Target: a lattice parameter b of 2.8278 Å for Si5C7 (Amm2), within 0.0007 Å. Setting varied: pressure. Method: rev-vdW-DF2 in VASP. Only the settings 0, 0.5, 1, 1.5 and 2 GPa can be used here, so any value in between has to be judged from these runs.

The first run, at 2 GPa, gives 2.8227 Å. The current value is too low, and pressure usually shortens the lattice parameters. This points to 1.5 GPa as the next setting. The run gives 2.8259 Å.

A linear estimate from the last two runs puts the target near 1.20 GPa. We run at 1 GPa, the closest available setting, and get 2.8293 Å. No setting meets the tolerance. The target of 2.8278 Å lies between the results for 1 GPa and 1.5 GPa, which are neighbours among the available settings, but neither is close enough. The closest is 1 GPa, at 2.8293 Å. A straight line between the two results reaches the target at about 1.22 GPa.